### Finding the thickness of a film with (110) faces at which LiZnP (half-Heusler) has the mean nearest-neighbour distance we want

Take LiZnP (half-Heusler). We change its thickness of a film with (110) faces until the mean nearest-neighbour distance is 2.436 Å, within 0.001 Å. The calculations are PBE, done in the unnamed plane-wave code. There are runs at 6.1, 10.2, 14.2 and 18.3 Å. Those are the only settings we can use.

Start with 10.2 Å. The value comes out at 2.441 Å.
We are above the target. To learn which way to move, we run at 6.1 Å. The result is 2.436 Å.
This meets the target 2.436 Å within the tolerance. No more runs are needed.